**How the biaxial strain in the (010) plane changes the mean nearest-neighbour distance of LaYTa2O8 (P2)**

Our task concerns LaYTa2O8 (P2). We look for the biaxial strain in the (010) plane at which its mean nearest-neighbour distance is 1.9934 Å, within 0.0010 Å. The calculations use MACE-MPA-0 and run in MACE 0.3.16. Keep in mind that only a few settings are available. They are -2, -1, 0, +1 and +2 %.

First we try 0 %. We obtain 2.0061 Å.

The current value is too high. Here the physics helps, since stretching a crystal usually moves its atoms apart. The next setting is therefore -2 %. It gives 1.9932 Å. This is within the tolerance. So the search stops here.